Finding a crystal with the wanted mean nearest-neighbour distance among crystals that contain lanthanum

Among 10 crystals that contain lanthanum, we look for a mean nearest-neighbour distance of 2.3562 Å, within 0.0300 Å. One candidate at a time, PET-OMat-S+D3(BJ) calculations in UPET give the mean nearest-neighbour distance.

The known mean atomic mass of every candidate appears in the following table.

<table>
<tr><th>candidate</th><th>mean atomic mass (u)</th></tr>
<tr><td>La2LuAl3O9 (Cmmm)</td><td>45</td></tr>
<tr><td>LaGdO3 (P3m1)</td><td>69</td></tr>
<tr><td>LaScB2S6 (R-3)</td><td>40</td></tr>
<tr><td>La3ReO8 (Cmcm)</td><td>61</td></tr>
<tr><td>Na2La2SbCl5 (I4/mmm)</td><td>62</td></tr>
<tr><td>Na2La2BiCl5 (I4/mmm)</td><td>71</td></tr>
<tr><td>NaLaMg4P4 (P2/m)</td><td>38</td></tr>
<tr><td>LaN (rock salt)</td><td>76</td></tr>
<tr><td>LaScO3 (Pnma)</td><td>46</td></tr>
<tr><td>LaAlSe3 (I-4m2)</td><td>81</td></tr>
</table>

We choose candidates using a trend from earlier results for crystals that contain lanthanum: where the mean atomic mass is higher, the mean nearest-neighbour distance is mostly larger.

1. Our first calculation, for Na2La2BiCl5, yields 2.8890 Å.
2. We need a lower result, so we take LaScO3, with a lower mean atomic mass of 46 u. The calculation gives 2.1572 Å.
3. This is too low, so we move to a crystal with a higher mean atomic mass: La3ReO8, with 61 u. It gives 2.0856 Å.
4. La3ReO8 moves the result away from the target, which shows the limits of the mean atomic mass as a guide. We need a higher result, so we take LaGdO3, with a higher mean atomic mass of 69 u. The calculation gives 2.3508 Å.

The search therefore ends with this crystal as the one we are looking for.